Our target is a band gap of 1.617 eV for K6ZnSe4 (P6_3mc), within 0.010 eV, and the setting to vary is the share of K replaced by Cs. Each run is a PBE calculation in VASP 6.6.1. The choice is limited, as the calculations can be carried out only at 0, 25, 50, 83.3 and 100 %.

A first calculation at 25 % comes out at 1.668 eV. The result lies above the target. To learn which way to move, we need a second point, so the next run is at 83.3 %. It comes out at 1.490 eV. A straight line through the last two runs reaches the target at about 42 %. The nearest available setting is 50 %, which gives 1.615 eV. This falls within the tolerance of the target, and the search ends after three runs.